Finding the pressure that gives K2SiF6 (Fm-3m) the right volume per atom

This search looks for the pressure that brings the volume per atom of K2SiF6 (Fm-3m) to 11.146 Å³, to within 0.200 Å³, using PBEsol in Quantum ESPRESSO 7.5. Because runs can only be performed at 0, 3, 6, 9 and 12 GPa, the question comes down to choosing among these settings.

The search begins at 0 GPa, where the result is 14.609 Å³. It is known that pressure lowers the volume per atom. Since the value found so far is too high, the search shifts accordingly to 6 GPa, where the result is 12.319 Å³. A straight line through the last two runs reaches the target at about 9.1 GPa. The nearest available setting is 9 GPa, which gives 11.712 Å³. Fitting a straight line to the last two points puts the target near 11.8 GPa. At 12 GPa, the nearest setting available, the result is 11.255 Å³. With that, the target of 11.146 Å³ is met within the tolerance, and four runs turned out to be enough.

The table below lists every run described above, in the order in which it was carried out.

\begin{tabular}{lr}
\hline
pressure (GPa) & volume per atom (Å³) \\
\hline
0 & 14.609 \\
6 & 12.319 \\
9 & 11.712 \\
12 & 11.255 \\
\hline
\end{tabular}